This search determines the biaxial strain in the (0001) plane that gives ZnO (wurtzite) a density of 5.38 g/cm³ within 0.01 g/cm³. Each run is a MACE-MPA-0 calculation in MACE 0.3.16. Results can be obtained for -1, 0, +1 and +2 %, and for no setting in between or beyond.

The search begins at 0 %, which gives 5.44 g/cm³. The last result is too high. Given that stretching a crystal usually lowers its density, the search moves to +2 %. This setting yields 5.33 g/cm³. The linear estimate from the last two runs is about +1.1 %. The closest setting that can be run is +1 %, and it gives 5.38 g/cm³. With this result the target of 5.38 g/cm³ is met within the tolerance, after three runs in total.